For FeNi (P4/mmm), the biaxial strain in the (110) plane is varied until the mean nearest-neighbour distance comes to 2.499 Å within 0.001 Å. Runs use the unnamed code with r2SCAN. Each run must use one of the following settings: 0, +0.5, +1 and +1.5 %.

The first run, at 0 %, gives 2.504 Å.

The value from the first run, made at an end of the range, is too high. The settings left all lie on one side. The next run uses +1 % and yields 2.499 Å.

With this result inside the tolerance, the search for 2.499 Å is complete.